Sought is a crystal among 10 films with (11-20) faces whose surface energy is 1.967 J/m² (within 0.060 J/m²). Candidates are calculated one after the other with PET-MAD-S 1.6, using UPET. For reference, mean nearest-neighbour distance is listed below for all candidates, taken from calculations made earlier.

| candidate | crystal structure | film | mean nearest-neighbour distance (Å) |
|---|---|---|---|
| AlCuAg(11-20) | P3m1 | 7.0 Å | 2.528 |
| Cd2TeSe(11-20) | P3m1 | 6.8 Å | 2.655 |
| In2AsP(11-20) | P3m1 | 8.4 Å | 2.548 |
| Zn2TeSe(11-20) | R3m | 6.3 Å | 2.455 |
| TiNbAlC(11-20) | P6_3mc | 6.2 Å | 2.218 |
| Ga2In2As3P(11-20) | R3m | 6.1 Å | 2.463 |
| W2MoN3(11-20) | P-6m2 | 8.5 Å | 2.105 |
| SrCdF4(11-20) | R-3m | 4.0 Å | 2.267 |
| Sr2N(11-20) | R-3m | 5.7 Å | 2.369 |
| In5As4P(11-20) | R3m | 6.4 Å | 2.601 |

Previous calculations on films with (11-20) faces mostly show a lower surface energy for those with a larger mean nearest-neighbour distance. The search was guided accordingly.

The first candidate is AlCuAg(11-20), for which 1.201 J/m² is obtained.

Too low a value is found, so the search moves to a smaller mean nearest-neighbour distance. For SrCdF4(11-20), with 2.267 Å, 0.532 J/m² is obtained.

With SrCdF4(11-20), the result moved away from the target instead of toward it. The mean nearest-neighbour distance is evidently not all that counts, and further candidates are tried. With the result below the target, W2MoN3(11-20) is calculated next, as its mean nearest-neighbour distance of 2.105 Å is smaller. This yields 1.997 J/m².

The search is complete at this point. The crystal sought is this one, found after three runs.